How the pressure was adjusted to set the lattice parameter c of Tl6SiGeF14 (Cmmm)

Our goal was a lattice parameter c of 5.851 Å, within 0.007 Å, for Tl6SiGeF14 (Cmmm). The question was which pressure gave this, and we found out by calculation with PBEsol in VASP. We restricted ourselves to 0, 1.5, 3, 4.5 and 6 GPa, because no calculations could be carried out at any other setting.

Our first run was at 1.5 GPa. It gave 5.820 Å.

At this point the value was too low. We knew that pressure usually shortens the lattice parameters, so we chose 0 GPa as the next setting, on the side that this pointed to. It gave 5.856 Å.

This was within the tolerance, so the search stopped here.